At which pressure does the lattice parameter c of Sr2RuSnO6 (I4/m) come to 8.2368 Å, within 0.0050 Å? This was determined from SevenNet-0 calculations in SevenNet 0.13.0. It should be kept in mind that calculations are possible at 0, 2.5, 5 and 10 GPa and at no other settings.

The first run, at 0 GPa, gives 8.2640 Å. The value so far is too high. Since pressure usually shortens the lattice parameters, the next run uses 2.5 GPa, which gives 8.2342 Å.

That lies within the tolerance, and no further runs were needed. An interpolation between the calculated points places exactly 8.2368 Å at roughly 2.28 GPa.